We want the biaxial strain in the (001) plane at which CuO (P4_2/mmc) has a density of 6.03 g/cm³, give or take 0.02 g/cm³. I used PBE in Quantum ESPRESSO 7.5 to find it. Any run would have to use one of -4.5, -3, -1.5 and 0 %.

The first run, at 0 %, gives 5.90 g/cm³. The current value is too low. The relevant fact here is that stretching a crystal usually lowers its density. Following it, the next setting is -3 %. That run gives 6.12 g/cm³. A straight line through the last two runs reaches the target at about -1.8 %. The nearest available setting is -1.5 %, which gives 6.02 g/cm³. This is close enough to 6.03 g/cm³. The search ends after three runs.